## Finding the strain along [1-100] under uniaxial stress that gives MoTe2 (P6_3/mmc) a target minimum direct gap

This search asks at which strain along [1-100] under uniaxial stress the minimum direct gap of MoTe2 (P6_3/mmc) reaches 0.85 eV, within 0.01 eV. PBE calculations in FLEUR answer it. The calculations start from structures already relaxed with rVV10. A run is possible at 0, +1.2, +2.4 and +3.6 %, and at no setting in between or beyond.

The search begins at 0 %, which gives 0.93 eV. A value that is too high at the outermost setting leaves only one direction open. The search therefore tries +1.2 % next and obtains 0.90 eV. A straight line through the two latest runs hits the target at roughly +3.2 %. At +3.6 %, the nearest available setting, the result is 0.85 eV. This lies within the tolerance, so the search stops.